We seek, among 10 crystals of space group P321 that contain oxygen, one with a band gap of 3.714 eV (tolerance 0.200 eV). Candidates are calculated one by one with PBE in CP2K 2026.2. The crystal structures had previously been relaxed with PBEsol.

The mean atomic mass, already known for each candidate, is listed below.

| candidate | mean atomic mass (u) |
|---|---|
| SiGeO4 | 27.45 |
| Ba3NbGa3Si2O14 | 43.23 |
| SnSiO4 | 35.13 |
| Ba3VGa3Si2O14 | 41.40 |
| ZrHfO2 | 75.43 |
| ZrSiO4 | 30.55 |
| Zr3Hf3O2 | 105.14 |
| HfTiO2 | 64.59 |
| Ba3TaGa3Si2O14 | 47.06 |
| HfSnO2 | 82.30 |

For crystals of space group P321 that contain oxygen, earlier results show the band gap is mostly smaller where the mean atomic mass is higher. That points the way.

First, ZrSiO4: 4.637 eV. Too high. We therefore take Ba3NbGa3Si2O14, whose mean atomic mass is higher (43.23 u), and obtain 3.624 eV. This is the crystal we were looking for, so the search ends here.